Sifting through crystals that contain strontium for a given formation energy

Which of 15 crystals that contain strontium has a formation energy of −1.867 eV/atom, within 0.100 eV/atom? Calculations with LDA in VASP 6.6.1, one candidate at a time, can find out. Known values of mean atomic mass for all candidates are collected below.

<table>
<tr><th>candidate</th><th>structure</th><th>mean atomic mass (u)</th></tr>
<tr><td>SrCaTi2O6</td><td>Fm-3m</td><td>31.9</td></tr>
<tr><td>Sr2TiNbO6</td><td>P4/mmm</td><td>41.2</td></tr>
<tr><td>BaSrZrTiO6</td><td>F-43m</td><td>46.0</td></tr>
<tr><td>SrCaS2</td><td>R-3m</td><td>48.0</td></tr>
<tr><td>SrAu2S4</td><td>I4_1/a</td><td>87.1</td></tr>
<tr><td>Sr2NbSnO6</td><td>P4/mmm</td><td>48.3</td></tr>
<tr><td>Sr2CaPb3O9</td><td>Cmmm</td><td>65.4</td></tr>
<tr><td>SrCaNb2O6</td><td>P4/mmm</td><td>41.0</td></tr>
<tr><td>SrNbPS6</td><td>P312</td><td>44.9</td></tr>
<tr><td>SrAl2Ag2</td><td>I4/mmm</td><td>71.5</td></tr>
<tr><td>SrSeS</td><td>Cc</td><td>66.2</td></tr>
<tr><td>SrLiZrNbO6</td><td>F-43m</td><td>37.5</td></tr>
<tr><td>BaSrHfSnO6</td><td>P4mm</td><td>61.8</td></tr>
<tr><td>Sr2ZrRuO6</td><td>P4/mcc</td><td>46.4</td></tr>
<tr><td>Sr2SnPbO6</td><td>Fm-3m</td><td>59.7</td></tr>
</table>

A useful pattern holds for crystals that contain strontium in earlier results: a higher mean atomic mass mostly comes with a higher formation energy.

To begin, SrCaS2 is calculated. Its formation energy is −2.323 eV/atom. Since the value is below the target, Sr2SnPbO6 follows, its mean atomic mass of 59.7 u being higher. It returns −2.287 eV/atom. To bring the value up, a crystal with a higher mean atomic mass is chosen: Sr2CaPb3O9, at 65.4 u. It gives −1.926 eV/atom. This crystal fits, and the search ends here.